### Selecting crystals that contain sulfur by their volume per atom

We sought the crystal among 14 crystals that contain sulfur whose volume per atom is 16.75 Å³, within 0.60 Å³. The volume per atom was calculated for one candidate at a time with PBE in the unnamed plane-wave code.

For all candidates, the mean atomic mass is known in advance, as listed below.

\begin{tabular}{lrr}
\hline
candidate & structure & mean atomic mass (u) \\
\hline
MgZn3Se3S & Pmn2\_1 & 61.18 \\
ScGa5S & F-43m & 60.80 \\
BeS & Pnma & 20.54 \\
Pd2PtS3 & I4/mmm & 84.02 \\
Hf3SnS4 & P3m1 & 97.80 \\
SiBiS & P6\_3/mmc & 89.71 \\
Be3AgS4 & Im-3m & 32.89 \\
PbS2 & rutile & 90.44 \\
InBS3 & R-3c & 44.36 \\
SbS & rock salt & 76.91 \\
BeS & rock salt & 20.54 \\
FeS2 & Pnnm & 39.99 \\
Zn4S3O & P-4m2 & 46.71 \\
C2S3 & P2\_1/c & 24.04 \\
\hline
\end{tabular}

Earlier results for crystals that contain sulfur show that those with a higher mean atomic mass mostly have a larger volume per atom. This trend guides the choice of candidates.

We started with PbS2, which gave 27.62 Å³.

The value was too high. The next candidate, FeS2, has a lower mean atomic mass of 39.99 u, and it gave 13.57 Å³.

From the last two results, a linear estimate puts the target at a mean atomic mass of roughly 51.41 u. Among those left, Zn4S3O is nearest with 46.71 u. It yielded 17.89 Å³.

A linear estimate based on the last two results points to a mean atomic mass of about 44.94 u. The next candidate was therefore InBS3, at 44.36 u, which gave 16.33 Å³.

It is therefore the crystal that was looked for. The search required four runs.